My target is a mean nearest-neighbour distance of 2.078 Å for ZrHf3O8 (Pmm2), with a tolerance of 0.002 Å. I vary the biaxial strain in the (001) plane and calculate each setting with PET-OMat-S in UPET. I can only run calculations at the following settings: -1.6, -0.8, 0, +0.8 and +1.6 %.

I started at 0 %, which gives 2.063 Å.
The value so far was too low. Since stretching a crystal usually moves its atoms apart, I moved to +1.6 %, on the side this points to, and obtained 2.079 Å.
With that, the target of 2.078 Å is met within the tolerance, after two runs in total.
Interpolated between my runs, a value of exactly 2.078 Å corresponds to roughly +1.500 %.